The formation energy is to be calculated with SevenNet-0 in SevenNet, one crystal at a time, until one of 13 crystals that contain niobium is found with a value of -2.95 eV/atom, within 0.10 eV/atom.

Before the search starts, the mean nearest-neighbour distance of the candidates is already available from earlier calculations. The values are collected here.

| candidate | structure | mean nearest-neighbour distance (Å) |
|---|---|---|
| Ta8Nb2B5 | C2/m | 2.26 |
| NbMoSi4 | P4/mmm | 2.65 |
| BaNb2Al2Pb3O12 | I4mm | 2.11 |
| Zr3Nb3Hg2 | R32 | 2.81 |
| TaNbN2 | P-6 | 2.09 |
| HfNbO4 | P-4m2 | 2.04 |
| NbSbO4 | P4/mmm | 2.20 |
| Nb6PC5 | P-31m | 2.26 |
| TiTaNbCo9 | Amm2 | 2.54 |
| Nb3AsP2 | Imm2 | 2.54 |
| Nb2Au3 | I4/mmm | 2.92 |
| Nb3MoN4 | P-6m2 | 2.20 |
| ZrTi2NbO8 | Imm2 | 1.99 |

For crystals that contain niobium, earlier results suggest that the mean nearest-neighbour distance and the formation energy mostly rise together. Candidates with a larger mean nearest-neighbour distance are therefore expected to have a higher formation energy.

Starting with Nb3MoN4, the calculated formation energy is -0.78 eV/atom.

Since the value is too high, the next crystal should have a smaller mean nearest-neighbour distance. The choice is ZrTi2NbO8, at 1.99 Å, and it yields -2.97 eV/atom.

That is within the tolerance, so this is the crystal the search was meant to find.